### A step-by-step search among crystals of space group R3m for a target band gap

Our task is to find a crystal. It should have a band gap of 1.1 eV, within 0.2 eV. The candidates are 13 crystals of space group R3m, and we calculate them one by one with G0W0@PBEsol in VASP. The structures used here were not relaxed with the same method. They were relaxed beforehand with r2SCAN.

The mean atomic mass does not need to be calculated. The table below gives it for every candidate.

| candidate | mean atomic mass (u) |
|---|---|
| Rb2IBrO6 | 47.37 |
| AlGaSbAs | 73.35 |
| RbO3F | 30.49 |
| RbBrO3 | 42.67 |
| MgHgTe2 | 120.02 |
| MgHgS2 | 72.25 |
| NaNbO3 | 32.78 |
| GaAlAs2 | 61.64 |
| Al3GaSbAs3 | 62.15 |
| Al2In3P5 | 55.33 |
| AlGaAsP | 50.65 |
| RbClO3 | 33.78 |
| Al3GaAs3P | 50.80 |

Here is a useful pattern from earlier results. Among crystals of space group R3m, the band gap is mostly smaller when the mean atomic mass is higher. This guides the search. The first candidate is Rb2IBrO6. Its band gap comes out as 5.6 eV. The target is lower than this. We move to a crystal with a higher mean atomic mass. That is AlGaSbAs, at 73.35 u. The result is 1.1 eV. AlGaSbAs meets the target. Its value is 1.1 eV. The search took two runs.